## The effective hole mass across crystals of space group Cm and the search for a chosen value

Among 12 crystals of space group Cm, the search is for a crystal with an effective hole mass of 4.222 mₑ, within 0.100 mₑ, and the candidates are taken one by one and calculated with r2SCAN using the unnamed code. The calculations start from crystal structures that had already been relaxed with PBEsol. As a starting point, the table below collects the minimum direct gap of each candidate, as obtained in earlier calculations.

```
candidate    minimum direct gap (eV)
Al2In4As3P3                     1.26
Al5In3Sb8                       1.22
Si7Ge5                          0.74
ZnCd2HgSe4                      0.34
GaInO3                          1.93
Al2In4Sb3P3                     0.53
Al5In3P8                        1.92
AlGaIn2As3P                     0.99
AlGa5As3P3                      1.55
AlGa2InO6                       3.00
LaScTa2O8                       4.27
Ga5InP6                         1.85
```

The choice of candidates is guided by earlier results for crystals of space group Cm, in which the effective hole mass is mostly larger where the minimum direct gap is larger.

Starting with AlGa5As3P3, the calculation gives an effective hole mass of 0.208 mₑ. The result lies below the target, so the next candidate should have a larger minimum direct gap. This is AlGa2InO6, whose minimum direct gap is 3.00 eV, and it yields 2.763 mₑ. A linear estimate from the two latest results gives a minimum direct gap of about 3.83 eV for the target, and LaScTa2O8, which at 4.27 eV comes nearest among the remaining crystals, gives 4.204 mₑ. With this result, the crystal in question is identified as the one that was sought, after three runs in total.